## A hunt through crystals of space group C2 for a target band gap

Among 11 crystals of space group C2, we calculate the band gap of one candidate at a time with PBE in SIESTA 5.4.2, looking for one within 0.2 eV of 4.6 eV.

From previous calculations, the candidates have these values of mean nearest-neighbour distance:

| candidate | mean nearest-neighbour distance (Å) |
|---|---|
| Na4IrRuO6 | 2.13 |
| Na4SiCS6 | 2.23 |
| LaYTaNbO8 | 1.98 |
| TaNb3P4 | 2.54 |
| Sc4SeS2O3 | 2.25 |
| Zr2HfO6 | 1.96 |
| SiCO4 | 1.42 |
| Ta2ZnO6 | 1.90 |
| Zn2SnO3 | 2.03 |
| Ti2SiGe3 | 2.63 |
| Si2SnO6 | 1.68 |

Past results for crystals of space group C2 point the way, since a larger mean nearest-neighbour distance in these crystals has mostly come with a smaller band gap.

The search begins with Sc4SeS2O3, giving 1.1 eV. The result is below the target, so we turn to a crystal with a smaller mean nearest-neighbour distance, namely Si2SnO6 (1.68 Å), which gives 2.9 eV. Since the value falls short, we look for a smaller mean nearest-neighbour distance and choose SiCO4, with 1.42 Å. Its result is 4.5 eV. That matches the target of 4.6 eV, so this crystal is the one the search was after.